## Screening crystals that contain sulfur for a target mean nearest-neighbour distance

The aim is to find, among 12 crystals that contain sulfur, a crystal whose mean nearest-neighbour distance is 2.546 Å to within 0.030 Å. Candidates are calculated one after another using SCAN in VASP. For all candidates, the mean atomic mass is available in advance, as follows.

```
candidate	structure	mean atomic mass (u)
TiPbS3	cubic perovskite	70.25
VS	NiAs type	41.50
Ca4Te3S	Pm-3m	71.90
NbSF2	P4/mmm	40.74
MgZnSeS	R3m	50.18
ZrHgS3	R-3c	77.60
Ca2Mg4Se3S3	P2/m	42.54
AgReS4	I4_1/amd	70.39
Pb4Se3S	P-6m2	137.22
MgHgS2	I-42d	72.25
GeS	R3m	52.34
ZnAlPS	R3m	38.85
```

The selection is guided by a trend seen in earlier results for crystals that contain sulfur: those with a higher mean atomic mass tend to have a larger mean nearest-neighbour distance. The first result, for ZnAlPS, is 2.312 Å. The last value being too low, GeS follows, with a higher mean atomic mass of 52.34 u. It returns 2.538 Å. This crystal therefore meets the requirement, and the search concludes after two runs.